Calculations with PBE, run in CP2K 2026.2, are used here to find the biaxial strain in the (010) plane that brings the density of Zr2NbV2Re (C2/m) to 8.80 g/cm³ within 0.02 g/cm³. The calculations can only be run at a fixed set of settings: -3, -1.5, 0, +1.5 and +3 %.

To begin with, a calculation at 0 % yields 8.74 g/cm³. It is well established that stretching a crystal usually lowers its density. Given that the current value is too low, -3 % is the natural next choice, and it yields 8.97 g/cm³. The target lies between the results at -3 % and 0 %, so the next run is at -1.5 %, between the two. It gives 8.85 g/cm³. Neither -1.5 % nor 0 % lands within the tolerance, although these neighbouring settings give results on either side of 8.80 g/cm³. The nearer one is -1.5 %, with 8.85 g/cm³. Interpolating in a straight line, the target would be reached at about -0.8 %.

The table below lists every run described above, in the order in which it was made.

| strain (%) | density (g/cm³) |
|---|---|
| 0 | 8.74 |
| -3 | 8.97 |
| -1.5 | 8.85 |